**Finding the share of P replaced by As that gives InP (zinc blende) a chosen lattice parameter a**

The aim here is a lattice parameter a of 6.088 Å for InP (zinc blende), to within 0.006 Å, by adjusting the share of P replaced by As. Each trial is a calculation with GFN1-xTB in tblite. Only the following settings can be computed: 0, 25, 50, 75 and 100 %.

At 25 %, the starting point, the result is 5.994 Å. That is too low, and a single run does not show which way to move, so a second run is made at 0 %. It gives 5.975 Å. Moving in that direction did not help, so we try 50 % on the opposite side and obtain 6.018 Å.

The last step went the right way but not far enough, so the next run is at 75 %, further on. It gives 6.048 Å. That was a move in the right direction, though it fell short. Going further, to 100 %, gives 6.085 Å. The value now falls within the accepted range around the target, so the search is complete after five runs.